Search among crystals that contain lithium for a specified value of the formation energy

Calculations with PBE in the unnamed code are used to find, among 12 crystals that contain lithium, a crystal whose formation energy equals −1.0614 eV/atom to within 0.0500 eV/atom. Only one candidate is calculated at a time. The mean nearest-neighbour distance of each candidate, known from earlier calculations, is listed in the following table.

| candidate | mean nearest-neighbour distance (Å) |
|---|---|
| LiZrTa (P6_3/mmc) | 2.7577 |
| Li4Cd2CS2 (P4/mmm) | 2.3291 |
| Li6WSiSe8 (P-42m) | 2.4143 |
| Sr3LiTaO6 (R-3c) | 2.1666 |
| Li4GeCS6 (Cm) | 2.0968 |
| NaLi2Cu3Cl6 (P31m) | 2.3754 |
| Rb5LiS6 (Amm2) | 2.6489 |
| Li2AuP (P6_3/mmc) | 2.5277 |
| Li2GeSe2S (Cc) | 2.3930 |
| Li2HCl (R-3m) | 2.3237 |
| LiZrNbAg (Pmm2) | 2.6933 |
| LiAgO (P-42m) | 1.9260 |

Earlier results for crystals that contain lithium show that those with a larger mean nearest-neighbour distance mostly have a higher formation energy. This was used to guide the choice of candidates.

1. The first candidate is Li2GeSe2S, for which a formation energy of −0.8128 eV/atom is obtained.
2. Since the value is too high, the search moves to a smaller mean nearest-neighbour distance. For Li2HCl, with 2.3237 Å, −1.0358 eV/atom is obtained.

As this value lies within the tolerance of the target, the search among the crystals was concluded with this candidate.